# Selecting among crystals that contain tungsten by band gap

Calculations with VASP at the revTPSS level are applied to 9 crystals that contain tungsten, one at a time, to find a crystal whose band gap is 0.933 eV within 0.009 eV. Structural relaxation preceded the calculations and was performed with r2SCAN+D3(BJ). Listed below is the known mean atomic mass of each candidate crystal.

| candidate | structure | mean atomic mass (u) |
|---|---|---|
| WMoSe2S2 | Pm | 83.6 |
| WSeS | P-3m1 | 98.3 |
| W2Mo2Te3Se4S | Pm | 107.5 |
| WMoTe2Se2 | Pm | 115.5 |
| Ta2W2TeSe7 | Cm | 117.5 |
| WS2 | R3m | 82.7 |
| W2Mo2TeSe4S3 | Pm | 91.6 |
| WMoTeSe2S | Pm | 99.6 |
| W4Se5S3 | P3m1 | 102.2 |

Since earlier results for crystals that contain tungsten show that those with a higher mean atomic mass mostly have a smaller band gap, the mean atomic mass of each candidate offered a guide to where its band gap would lie.

The first candidate is W4Se5S3, whose band gap comes out as 0.700 eV.

As the result falls short of the target, the search turns to a crystal with a lower mean atomic mass, namely W2Mo2TeSe4S3 (91.6 u), and obtains 0.759 eV.

Too low a result leads next to WMoSe2S2, whose mean atomic mass of 83.6 u is lower, and the calculation gives 0.933 eV.

This crystal is therefore the one that was sought, and the search ended there.